At which biaxial strain in the (001) plane would the mean nearest-neighbour distance of Al2O3 (C2/m) come to 1.8218 Å, within 0.0020 Å? We answered this with PET-OMat-S runs in UPET 0.3.1. Only the settings 0, +1.5, +3 and +4.5 % were accessible to the calculations.

Starting at 0 %, we obtained 1.8029 Å. So far the value had been too low. As stretching a crystal usually moves its atoms apart, the search continued at +3 %, where the result was 1.8171 Å. From a straight line through the last two points, the target lay at about +4.0 %. The run at +4.5 %, the nearest setting, gave 1.8250 Å. No setting met the tolerance. The target of 1.8218 Å lay between the results for +3 % and +4.5 %, which are neighbouring settings, but neither was close enough. The closest was +4.5 %, at 1.8250 Å, and a straight line between the two results reached the target at about +3.9 %.

The following table records each run in the sequence in which it was performed.

```
strain (%)	mean nearest-neighbour distance (Å)
0	1.8029
3	1.8171
4.5	1.8250
```